Target for this search: a minimum direct gap of 1.130 eV for Si3Ge2SnN8 (C2/m), within 0.010 eV, set by choosing the strain along [100] under uniaxial stress. The runs are done with PBEsol in the unnamed code. We can run the calculations at 0, +1.2, +2.4 and +3.6 %, and at no other settings.

The search begins at 0 %, which gives 1.235 eV.

Starting from an end setting gave a result that is too high. The search therefore proceeds in the one direction left open, to +2.4 %, where the result is 1.035 eV.

The linear estimate through the last two points is about +1.3 %. At +1.2 %, the nearest setting available, the result is 1.131 eV.

This lies within the tolerance, so the search ends here.

Below, the runs described in this report are given in the order in which they were performed.

```
strain (%)  minimum direct gap (eV)
0                             1.235
2.4                           1.035
1.2                           1.131
```